**Searching crystals that contain magnesium for a chosen elastic constant C12**

We look for a crystal among 8 crystals that contain magnesium with an elastic constant C12 of 38.0 GPa. A deviation of up to 4.0 GPa is accepted. Each candidate is calculated separately with the unnamed plane-wave code at the r2SCAN level. We already have formation energies for all candidates from earlier calculations. They are listed below.

```
candidate         formation energy (eV/atom)
MgZnGe2O6 (R3)                       −2.0522
MgZn2O3 (P3m1)                       −2.0434
Mg3P2 (P-3m1)                        −0.7853
MgTiO3 (R-3)                         −3.2439
Y3MgN (Pm-3m)                        −0.8498
MgIn2O4 (spinel)                     −2.1329
MgSiN2 (P3m1)                        −0.9947
Li2MgBi (P4/mmm)                     −0.3910
```

Among crystals that contain magnesium, a higher formation energy mostly goes with a lower elastic constant C12. This comes from earlier results. It helps us pick the next candidate.

1. For MgZn2O3, the first candidate, we get 110.8 GPa.
2. Too high. We move to a higher formation energy and try Mg3P2 (−0.7853 eV/atom). The result is 56.5 GPa.
3. This is too high. So we pick a crystal with a higher formation energy: Li2MgBi, at −0.3910 eV/atom. It gives 14.0 GPa.

The search has stopped without a match. Going by the results so far and the search rule, the wanted crystal should have a formation energy between −0.7853 eV/atom and −0.3910 eV/atom. None of the untried candidates falls in that range. The closest result was Mg3P2's, at 56.5 GPa.